The aim is to identify, among 14 crystals of space group Imm2, a crystal whose minimum direct gap is 1.163 eV to within 0.100 eV. Candidates are calculated one after another with PBEsol using ABINIT 10.8.3. The volume per atom of each candidate is known from earlier calculations and is listed below.

| candidate | volume per atom (Å³) |
|---|---|
| BaSrZr2O6 | 14.2 |
| Al2InSbP2 | 24.5 |
| Al2InAsP2 | 22.7 |
| In5AsP4 | 25.9 |
| Ga3AsP2 | 20.9 |
| HfTiPb2O6 | 13.1 |
| Ti2SiGeO8 | 9.5 |
| YScAl2O6 | 9.7 |
| LuScAl2O6 | 9.7 |
| YScInN3 | 12.7 |
| Al2BP3 | 17.2 |
| Ga5SbAs2P2 | 22.7 |
| B5SbAs2P2 | 13.5 |
| Ga2BP3 | 16.9 |

Among crystals of space group Imm2, a larger volume per atom has mostly gone with a smaller minimum direct gap in earlier results, and the search uses this as a guide.

Al2InSbP2 is taken first. Its minimum direct gap comes out as 0.247 eV. Since the result is below target, Ga3AsP2 is chosen for its smaller volume per atom of 20.9 Å³. It gives 1.271 eV. To bring the result down, a crystal with a larger volume per atom is chosen, namely Al2InAsP2 at 22.7 Å³, and it yields 1.136 eV. This crystal is the one that was sought, and the search ends here.